Calculations with PBE in the unnamed code are used to find at which isotropic strain the volume per atom of KCl (rock salt) comes to 31.7 Å³, within 0.1 Å³. Calculations can be done at -3, -2.5, -2, -1.5, -1, -0.5, 0, +0.5, +1, +1.5, +2, +2.5 and +3 % only.

We start at 0 %. The result is 32.5 Å³. So far the value is too high. We know that a stretched lattice has more volume per atom. The search therefore moves to -1.5 % and obtains 31.0 Å³.

From a straight line through the last two points, the target lies at about -0.80 %. The run at -1 % gives 31.5 Å³. Between -1 % and 0 % the result crosses the target. At -0.5 % it is 32.0 Å³. The search ends without a match. The target of 31.7 Å³ sits between the results for -1 % and -0.5 %. These settings are adjacent, and neither result is close enough. The best is -1 %, giving 31.5 Å³. Interpolating linearly gives an estimate of about -0.80 %.